There are 13 crystals that contain sulfur to choose from, and the target is a minimum direct gap of 2.469 eV, within 0.070 eV. Each candidate gets its own RPBE calculation in SIESTA 5.4.2. Previous calculations supply the formation energy for all of the candidates, collected here.

```
candidate            formation energy (eV/atom)
BeCd3Se2S2 (P3m1)                         -0.61
BaHfSO2 (P4/mmm)                          -2.71
Zn3Be3Se5S (P3m1)                         -0.68
HfPbSO2 (P4/mmm)                          -1.95
Mg4Se3S (R3m)                             -1.29
MgCdSeS (P3m1)                            -0.98
ZnCd3Sn2Se5S (P3m1)                       -0.50
Hf2SN2 (P6_3/mmc)                         -1.81
Al5AgS8 (F-43m)                           -1.00
Mg2HgS3 (P6_3mc)                          -1.13
Mg2ZnCd3Se5S (P3m1)                       -0.84
Mg2C2S3O3 (C2)                            -1.03
ZrSn3S8 (R-3m)                            -0.70
```

Earlier results for crystals that contain sulfur show that those with a higher formation energy mostly have a smaller minimum direct gap, which helps guide the choice. First up is Zn3Be3Se5S, with a result of 2.138 eV. Since the value is below the target, Al5AgS8 follows, its formation energy of -1.00 eV/atom being lower. It returns 1.174 eV. Here Al5AgS8 goes the wrong way, which shows that formation energy is not the whole story. The search continues. To bring the value up, a crystal with a lower formation energy is chosen: HfPbSO2, at -1.95 eV/atom. It gives 1.694 eV. To bring the value up, a crystal with a lower formation energy is chosen: BaHfSO2, at -2.71 eV/atom. It gives 2.504 eV. That matches the target of 2.469 eV, so this crystal is the one sought.